Matching a required formation energy within a set of crystals of space group R32

Calculations with LDA in Quantum ESPRESSO were run on one candidate at a time to find which of 10 crystals of space group R32 had a formation energy of −3.6768 eV/atom, within 0.1000 eV/atom.

Earlier calculations had already given volume per atom for every candidate. These values are listed below.

\begin{tabular}{lr}
\hline
candidate & volume per atom (Å³) \\
\hline
TiNb5N6 & 10.07 \\
Al2Ru3Mo3 & 14.04 \\
Nb3V3As2 & 14.35 \\
LaYAl2O6 & 10.22 \\
ZrNb5N6 & 10.45 \\
Al2W3Mo3 & 14.76 \\
HfNb5N6 & 10.39 \\
LaScAl2O6 & 9.95 \\
VW2N3 & 9.37 \\
Ag3AuS2 & 21.76 \\
\hline
\end{tabular}

The choice was guided by earlier results for crystals of space group R32: in most of them, a larger volume per atom came with a higher formation energy.

The first calculation, for Al2Ru3Mo3, gave −0.1683 eV/atom.

Being too high, the value called for a crystal with a smaller volume per atom. LaScAl2O6, at 9.95 Å³, was chosen and gave −3.6078 eV/atom.

This crystal was accepted as the one sought, which ended the search.